## Setting the share of In replaced by Ga for a target density in InTe (I4/mcm)

Calculations with PBEsol in GPAW 26.7.0 are used to find the share of In replaced by Ga at which the density of InTe (I4/mcm) comes to 6.384 g/cm³, within 0.020 g/cm³. The available runs cover 0, 25, 50, 75 and 100 % and nothing in between.

We start at 0 % and obtain 6.646 g/cm³. The search began at one boundary of the settings, where the value proved too high. Moving to the only side left, it tries 25 % and finds 6.584 g/cm³. That step went the right way but not far enough, so the next run goes further, to 50 %. It gives 6.452 g/cm³. The last step was in the right direction but too small. Pushing on to 75 % gives 6.389 g/cm³. This result falls inside the tolerance, and the search stops here.